The aim is to find the share of Ir replaced by Cu at which the mean nearest-neighbour distance of Ir (fcc) equals 2.5825 Å to within 0.0090 Å. Calculations were performed with PBEsol in VASP. The computed settings are restricted to 0, 25, 50, 75 and 100 %.

Starting at 25 %, the calculation gives 2.6793 Å. As the value is above the target and its dependence on the setting is not yet known, a further run was made at 0 %, yielding 2.7104 Å. Since the last step increased the deviation from the target, 50 %, on the other side, was tried next. It yields 2.6270 Å. A straight line through the last two runs reaches the target at about 77 %. The nearest available setting is 75 %, which gives 2.5783 Å. This is within the tolerance, and the search ends after four runs.

The runs are collected below in the order in which they were made.

<table>
<tr><th>share replaced (%)</th><th>mean nearest-neighbour distance (Å)</th></tr>
<tr><td>25</td><td>2.6793</td></tr>
<tr><td>0</td><td>2.7104</td></tr>
<tr><td>50</td><td>2.6270</td></tr>
<tr><td>75</td><td>2.5783</td></tr>
</table>